### Searching over the pressure for a wanted melting point of LiCl (rock salt)

For LiCl (rock salt), we want to find the pressure at which the melting point comes to 1381 K, within 60 K. We answer this with calculations using r2SCAN in Quantum ESPRESSO. Melting points come from a machine-learned potential, with a correction to r2SCAN. We cannot choose any setting we like here. The only ones we can run are 0, 3, 6 and 12 GPa.

Our first calculation is at 0 GPa, and the result is 847 K. A value that is too low at an extreme setting narrows the search a good deal: only the settings on one side are left. Following this, we move on to 6 GPa. The calculation gives 1614 K.

A straight line through the last two runs reaches the target at about 4.2 GPa. The nearest setting available is 3 GPa, and it gives 1352 K. This is within the tolerance, so we stop. In total the search needed three runs.